## Searching crystals that contain gallium for a given density

Which of 12 crystals that contain gallium has a density of 6.01 g/cm³, within 0.10 g/cm³? I calculate the density with LDA in CP2K, one candidate at a time.

For every candidate I already know the mean atomic mass, as the following table shows.

```
candidate           mean atomic mass (u)
Al5GaAs2P4 (Cm)                     39.9
CaGa2 (R-3m)                        59.8
AlGa2InSe6 (Cm)                     75.5
GaBi (zinc blende)                 139.4
Al2GaB3N6 (Amm2)                    20.0
ScAl2GaN4 (P-42m)                   28.1
GaIn2P3 (Imm2)                      65.4
AlGaBN3 (P3m1)                      24.9
Sc2GaN3 (P-3m1)                     33.6
Y2AlGaN4 (P2/m)                     41.3
Ga3BiAsP (Imm2)                     87.3
AlGaB2N4 (P3m1)                     21.8
```

For crystals that contain gallium, earlier results suggest that the density is mostly higher where the mean atomic mass is higher. I let this guide the search.

My first calculation is for CaGa2, and it gives 4.32 g/cm³.

The value falls short of the target, so I move to Ga3BiAsP, whose mean atomic mass of 87.3 u is higher. The calculation gives 6.08 g/cm³.

This crystal meets the requirement, so no further candidates need to be checked.